The aim is to find the biaxial strain in the (001) plane at which the net spin moment per atom of Co3Ir (Pmm2) reaches 1.30 μB, within 0.01 μB. This is determined by calculations with PBE in VASP 6.6.1. Only the settings 0, +1, +2 and +3 % can be used for the runs.

An initial calculation at 0 % resulted in 1.28 μB. A value that was too low was obtained with the first run, which used an extreme setting. Settings on one side only are left to be tried. +2 % was run next and yielded 1.34 μB.

Joining the last two results by a straight line puts the target at roughly +0.7 %. At +1 %, the nearest available setting, the result was 1.31 μB. This lies within the tolerance, and the search was completed.